Among 12 crystals that contain scandium, one with a Young's modulus of 164.4 GPa, within 10.0 GPa, is sought. The Young's modulus is obtained with PET-OMat-S in UPET 0.3.1, one candidate per run.

For each candidate, the volume per atom from earlier calculations is given below.

```
candidate      structure  volume per atom (Å³)
ScAlP2               R3m                  23.5
Ca2Mg2ScHfGe4       Amm2                  21.2
Sc2InN3             Immm                  12.0
ScAl2GaInN5           Cm                  12.6
ScReC2          P6_3/mmc                  10.9
LiScC2            P4/nmm                  10.8
LaSc2FeO6             R3                  12.7
Y2Sc3InAs6            Cm                  22.7
Sc4AlGaN6           Cmmm                  10.9
YScMn2O6           P-3m1                  12.2
ScNbSi4           I4/mmm                  17.7
Sc3GaN4             Cmmm                  11.2
```

The candidates are crystals that contain scandium. For such crystals that contain scandium, earlier results link a larger volume per atom with a lower Young's modulus in most cases. The choice relies on this link.

1. The first candidate is Y2Sc3InAs6, with a Young's modulus of 99.7 GPa.
2. The value falls short of the target, so the search moves to a smaller volume per atom. Ca2Mg2ScHfGe4, at 21.2 Å³, gives 118.3 GPa.
3. Joining the two most recent results by a straight line indicates a volume per atom of about 17.5 Å³. Among those left, ScNbSi4 (17.7 Å³) lies nearest and gives 172.8 GPa.

This crystal is the one that was looked for, and the search ends here.